# Identifying a crystal with the required density from among crystals that contain arsenic

We require a crystal, from 16 crystals that contain arsenic, whose density is 6.151 g/cm³ (tolerance 0.200 g/cm³). Each candidate is calculated in turn with UPET 0.3.1 at the PET-OMat-S level.

The mean atomic mass of each candidate is already known and is listed below.

```
candidate    structure  mean atomic mass (u)
Lu3AsSe3           R3m                 119.5
MnCoAs          P4/nmm                  62.9
Ga3InAs2P2        P3m1                  67.0
BaCu4As2          R-3m                  77.3
Mg3AsP            Pmm2                  35.8
Lu2VAsO8         I-4m2                  50.3
AlGa2In2As5        R3m                  77.1
GaIn5SbAs4P         Pm                  91.4
Sc2CoSiAs4       P-6m2                  59.6
AlIn3AsP3           Pm                  67.4
In6Sb5As            Cm                 114.4
Al8As7P           Pmm2                  48.2
Al3Ga3As4P2         Cm                  54.3
Mg3AsH3          Pm-3m                  21.6
AlGa3As3P           Pm                  61.5
KAs4IO6         P6/mmm                  46.8
```

Among crystals that contain arsenic, a higher mean atomic mass has generally gone with a higher density in earlier results, and the search is steered accordingly. The first calculation, for Al8As7P, yields 3.451 g/cm³. This is below the target, so a crystal with a higher mean atomic mass was chosen next: GaIn5SbAs4P, whose mean atomic mass is 91.4 u. It gives 5.199 g/cm³. The last two results, joined by a straight line, point to a mean atomic mass of about 114.9 u. In6Sb5As, with 114.4 u, is the closest remaining candidate and gives 5.373 g/cm³. The value falls short of the target. We therefore moved to Lu3AsSe3, whose mean atomic mass is higher at 119.5 u, and obtained 8.245 g/cm³. Outcome: no match found. The guiding rule, taken together with the results so far, places the mean atomic mass of the required crystal between 114.4 u and 119.5 u. No untried candidate lies in that interval. Closest result recorded: In6Sb5As, with 5.373 g/cm³.